We want to know at which strain along the line at right angles to a shortest lattice vector under uniaxial stress the ionisation energy of AlHO2 (single layer) reaches 5.762 eV, within 0.005 eV. We answer this with PBEsol calculations in GPAW. Runs are available at -1.2, 0, +1.2 and +2.4 % and at no other settings.

We begin at 0 % and obtain 5.730 eV.

This is too low. With a single run we cannot tell which direction to move, so a second run is made at -1.2 %. It gives 5.689 eV.

From the last two results, a linear estimate places the target at roughly +0.9 %. The run at +1.2 %, the nearest available setting, yields 5.763 eV.

The result is close enough to the target of 5.762 eV, and no further runs are needed.